This experiment determines, with r2SCAN in VASP 6.6.1, the biaxial strain in the (010) plane at which Ti2NbGe6 (C222) has a mean nearest-neighbour distance within 0.003 Å of 2.601 Å. No setting other than -3, -2, -1 and 0 % can be used in the runs.

First setting: 0 %. Result: 2.660 Å. At this stage the result is too high, and stretching a crystal usually moves its atoms apart. Setting −1 % is therefore run next. It gives 2.640 Å. A straight line through the last two runs reaches the target at about −3.0 %. The nearest available setting is −3 %, which gives 2.601 Å. This is within the tolerance, and the search ends.